Using PBEsol in VASP, we look for the biaxial strain in the (0001) plane at which Si5Ge6Sn (P3m1) reaches a volume per atom of 21.597 Å³, allowing a deviation of 0.100 Å³. The calculations can only be run at the following settings: -3, -1.5, 0, +1.5 and +3 %.

Our first run is at −1.5 %. It gives 21.794 Å³. Our current result is too high. We know from physics that stretching a crystal usually gives it more volume. This points to −3 % as the next setting, and the calculation gives 21.312 Å³. Since −3 % and −1.5 % are adjacent settings and the target of 21.597 Å³ lies between their results, the search cannot be refined any further. Neither result is within the tolerance. We report −1.5 % as the closer one, with 21.794 Å³. Drawing a straight line between the two results, the target would be reached at about −2.1 %.